Out of 10 crystals that contain cobalt, the goal is one with a Debye temperature of 287.27 K, within 5.00 K. Candidates are calculated one after another with EAM in LAMMPS.

The mean atomic mass is already known for every candidate, as listed below.

```
candidate          mean atomic mass (u)
Fe2CoNi4Pd (C2/m)                 63.98
CoCu2Pt (R3m)                     95.28
CoNi2Cu (P4mm)                    59.97
Ta2Co9Mo (R3m)                    82.35
Fe2Co5Ni3 (P3m1)                  58.24
Ti7CoCu8 (Pmm2)                   56.40
CoNiPt2 (I-4m2)                  126.95
Co2CuAg (P2/m)                    72.32
CoCu (P4/mmm)                     61.24
FeCo2Pd (Pmm2)                    70.03
```

What helps in picking candidates is that, for crystals that contain cobalt, earlier results mostly pair a higher mean atomic mass with a lower Debye temperature.

The calculation for FeCo2Pd, the first candidate, gives 325.34 K. Too high. A higher mean atomic mass should help, so Ta2Co9Mo is next, with a mean atomic mass of 82.35 u, and it gives 324.45 K. We are above the target, so I chose CoCu2Pt, which has a higher mean atomic mass (95.28 u). The calculation gives 271.94 K. Result after three runs: no crystal found. What we computed and the rule behind the search both point to a mean atomic mass between 82.35 u and 95.28 u for the crystal we are after. Every untried candidate falls outside that range. The closest was CoCu2Pt, at 271.94 K.